ZrIN (R-3m): adjusting biaxial strain in the (0001) plane to reach a given band gap

Target: a band gap of 0.503 eV for ZrIN (R-3m), to within 0.005 eV, by varying the biaxial strain in the (0001) plane. Calculations were done with LDA in FLEUR MaX-R8.1. The geometries used here come from an earlier relaxation with PBE+D3(BJ). We can carry out calculations at -1.5, -1, -0.5 and 0 %, and at no other settings.

A first calculation at 0 % yields 0.605 eV. Starting from an extreme setting gave a value above the target. That leaves only the settings on one side, and -0.5 % comes next, at 0.570 eV. Linearly, the target should lie near -1.46 %. The closest setting available is -1.5 %, and it gives 0.503 eV. Close enough to 0.503 eV, so the search is complete.

All runs are collected in the following table, in the order in which they were performed.

```json
[
  {"strain (%)": 0, "band gap (eV)": 0.605},
  {"strain (%)": -0.5, "band gap (eV)": 0.570},
  {"strain (%)": -1.5, "band gap (eV)": 0.503}
]
```